### Matching a wanted formation energy within crystals of three elements

The task is to find which of 12 crystals of three elements reaches a formation energy of −0.588 eV/atom ±0.100 eV/atom. Candidates are run one by one with PBE in the unnamed code. Here are the candidates with their mean nearest-neighbour distance, taken from earlier calculations:

| candidate | structure | mean nearest-neighbour distance (Å) |
|---|---|---|
| WSiC2 | P-4m2 | 1.95 |
| TiVO4 | Cmmm | 1.93 |
| TaNb2N3 | R32 | 2.23 |
| Pt4SiGe5 | Imm2 | 2.40 |
| MgAlAu2 | P6_3/mmc | 2.72 |
| InCu2Ag | P4/mmm | 2.78 |
| Li2AgF5 | Cmcm | 1.90 |
| TaInO4 | P2/c | 1.98 |
| Zn2Sn3O5 | R-3m | 2.35 |
| Rb5AuSe3 | P-62m | 3.09 |
| ZnNiO2 | P1 | 1.97 |
| Zr3GeO8 | I-42m | 1.96 |

Earlier results for crystals of three elements show that a larger mean nearest-neighbour distance mostly goes with a higher formation energy, which guides the choice here.

Zr3GeO8 goes first and gives a formation energy of −2.965 eV/atom. Too low. A larger mean nearest-neighbour distance should help, so the next candidate is InCu2Ag, with a mean nearest-neighbour distance of 2.78 Å. It gives 0.050 eV/atom. Linear estimate: the target sits at a mean nearest-neighbour distance near 2.61 Å. Of the remaining candidates, MgAlAu2 (2.72 Å) is closest, giving −0.523 eV/atom. That is the one, so no further candidates need to be checked.